At what isotropic strain does the band gap of SiO2 (P3_221) come to 5.63 eV (within 0.02 eV)? To find out, we ran PBEsol calculations in the unnamed code. Runs can only be done at the following settings: 0, +0.75, +2.25 and +3 %.

At 0 %, the first calculation gives 5.72 eV. The first run already used the setting at one end of the range, and the result came out too high. That leaves only the settings on one side, so the next run uses +2.25 %, which gives 5.55 eV. Drawing a straight line through the last two results puts the target near +1.19 %. We run the closest setting, +0.75 %, and get 5.67 eV. Between the neighbouring settings +0.75 % and +2.25 %, the result passes 5.63 eV, but neither run is close enough to count. The best we have is +0.75 %, with 5.67 eV. If the result changed linearly between the two, the target would be reached at about +1.25 %.